This section finds the biaxial strain in the (0001) plane that gives Li2Fe3TeO8 (P6_3mc) a volume per atom of 10.96 Å³. The tolerance is 0.02 Å³. PBE calculations in VASP 6.6.1 are used. The choice of setting is limited to 0, +0.75, +1.5 and +2.25 %.

First run: 0 %, giving 10.84 Å³.
So far the value is too low. We know that stretching a crystal usually gives it more volume. The search therefore moves to +0.75 % and obtains 10.95 Å³.
The result meets the target of 10.96 Å³ within the tolerance. The search ends after two runs.